The density of HfTiMo2O8 (P2/m) as a function of pressure: locating the target

For HfTiMo2O8 (P2/m), we are looking for the pressure that gives a density of 6.42 g/cm³ within 0.01 g/cm³. Each run is a MACE-MPA-0 calculation in MACE 0.3.16. For now, the set of settings we can run is limited to 0, 2.5, 5 and 7.5 GPa.

The first run, at 7.5 GPa, gives 6.49 g/cm³.

Our current value is too high, and pressure raises the density. That tells us which side to search, so the next setting was 5 GPa, giving 6.42 g/cm³. That result falls inside the tolerance, which completes the search.